Target: a mean nearest-neighbour distance of 2.66 Å for Ge (diamond), with a tolerance of 0.02 Å. The setting to vary is the share of Ge replaced by Sn, and the calculations use SevenNet-l3i5 in SevenNet. We can only run the calculations at 0, 37.5, 50, 75 and 100 %.

Run one is at 0 %. It gives 2.49 Å.

The value from the first run, made at the extreme setting, is too low. With only one direction left, we take 37.5 % next. The result is 2.56 Å.

A straight line through the last two runs reaches the target at about 91 %. The nearest available setting is 100 %, which gives 2.88 Å.

From the last two runs, a linear estimate points to 57 %. Rounding to the nearest available setting, we run at 50 % and obtain 2.66 Å.

That is within the tolerance, and the search ends after four runs.